# Exercise: searching crystals that contain tantalum for a wanted density of states near the Fermi level

Exercise: which of 11 crystals that contain tantalum has a density of states near the Fermi level of 0.572 states/eV per atom, within 0.030 states/eV per atom? The density of states near the Fermi level is calculated with rev-vdW-DF2 in CP2K 2026.2, one candidate at a time. All structures were first relaxed. This was done with r2SCAN. We start from the mean atomic mass, which is known for all candidates:

```
candidate         mean atomic mass (u)
TiTaNb2N4 (P3m1)                    59
Ta5W4Mo (P4/mmm)                   174
ZrTaNb2N4 (P3m1)                    64
TaNb2Ru2W (P4mm)                   125
TaRu2 (P6_422)                     128
Ta2CN (P3m1)                        97
ZrTaSiGe (Pmmm)                     93
TaW (P2/m)                         182
TaRu (P4/mmm)                      141
TaSi4C5 (P3m1)                      35
HfTaNb2N4 (P3m1)                    75
```

For crystals that contain tantalum, earlier results link the two properties: a higher mean atomic mass mostly comes with a higher density of states near the Fermi level. This tells us which candidate to try.

For TiTaNb2N4, the first candidate, we get 0.350 states/eV per atom.

This is too low. So we pick a crystal with a higher mean atomic mass: ZrTaSiGe, with 93 u. It gives 0.494 states/eV per atom.

We are too low. A crystal with a higher mean atomic mass should help. TaNb2Ru2W has 125 u and gives 0.850 states/eV per atom.

The last two results define a straight line. On it, the target falls at a mean atomic mass of about 100 u. Ta2CN comes closest, with 97 u, and gives 0.571 states/eV per atom.

So this is the crystal we wanted. The search took four runs.